For VMoTeS3 (P3m1), we look for the biaxial strain in the (0001) plane giving a volume per atom of 18.618 Å³, accepting results within 0.050 Å³. The calculations use PBE+D3(BJ) in GPAW. The permitted settings are fixed at -1.2, 0, +1.2 and +2.4 %, and no other values can be requested.

At 0 %, the initial run yields 18.255 Å³. At this point the result is too low. It is known that stretching a crystal usually gives it more volume, so the search moves to +2.4 %, obtaining 18.975 Å³. The last two runs, joined by a straight line, point to about +1.2 %. Running at the nearest available setting, +1.2 %, gives 18.613 Å³. As this falls within the tolerance, the search is complete after three runs.

A complete list of the runs, in chronological order, is given below.

```
strain (%)  volume per atom (Å³)
0                         18.255
2.4                       18.975
1.2                       18.613
```